# Finding the biaxial strain in the (11-20) plane that gives Ge3Sn (R3m) the wanted density

We look for the biaxial strain in the (11-20) plane that gives Ge3Sn (R3m) a density of 5.37 g/cm³, within 0.01 g/cm³. Each run is a GFN1-xTB calculation in tblite. You can run the calculation at -1, 0, +1 and +2 %, but at no other setting.

We start at 0 %. The result is 5.34 g/cm³. The current value is too low. Because stretching a crystal usually lowers its density, the next setting is −1 %. This run gives 5.39 g/cm³. The search ends without a match. The results for −1 % and 0 % enclose 5.37 g/cm³, but both miss the tolerance. We report −1 %, which gives 5.39 g/cm³. A straight line between the two points gives roughly −0.6 %.